**Setting the mean nearest-neighbour distance of BeS (zinc blende) by share of S replaced by Te**

At what share of S replaced by Te does the mean nearest-neighbour distance of BeS (zinc blende) reach 2.155 Å, within 0.020 Å? We answer this with PBEsol calculations in ABINIT. We can carry out calculations at 0, 16.7, 66.7, 83.3 and 100 %, and at no other settings.

The first run, at 83.3 %, gives 2.285 Å.

That is too high, and one run does not show which way to go, so we tried 16.7 % next, which gives 2.115 Å.

Since 16.7 % and 83.3 % bracket the target, the next run is at 66.7 %, which gives 2.211 Å.

2.155 Å falls between the results for 16.7 % and 66.7 %, two adjacent settings, but neither result is within the tolerance, so no setting qualifies. The best is 16.7 %, with 2.115 Å. A straight line between them meets the target at roughly 38 %.

For reference, the table below gives every run in the order it was made.

```
share replaced (%),mean nearest-neighbour distance (Å)
83.3,2.285
16.7,2.115
66.7,2.211
```